Calculations with rev-vdW-DF2 in Quantum ESPRESSO 7.5 were used to find the number of layers that brought the electron affinity of GeSe (Pnma) to 3.705 eV, within 0.020 eV. Runs were possible only at 1, 2, 3 and 4 layers.

The first run, at 4 layers, gave 3.918 eV.

The first run had used a setting at one end of the range, and its result was too high. Only settings on one side were left, so 2 layers came next. It gave 3.698 eV. That met the target within the tolerance. The search was closed after two runs.